## The biaxial strain in the (0001) plane that gives K3NaTe2O6 (P-3) a chosen effective hole mass

For K3NaTe2O6 (P-3), the aim is to locate the biaxial strain in the (0001) plane at which the effective hole mass equals 2.181 mₑ within 0.010 mₑ. The runs below were done with optB86b-vdW in VASP. Structural relaxation was done separately, with PBEsol, prior to the calculations reported here. For this question the available runs cover -3.6, -2.4, -1.2 and 0 % only.

At −2.4 %, the starting point, the calculation yields 2.084 mₑ.
The value lies below the target. With only one point it is unclear in which direction to move, so the next run is at 0 %. It gives 1.972 mₑ.
Taking a straight line through the previous two runs, the target falls at about −4.5 %, and the closest setting that can be used, −3.6 %, produces 2.180 mₑ.
The search ends here, since 2.180 mₑ at −3.6 % is within the tolerance. It took three runs.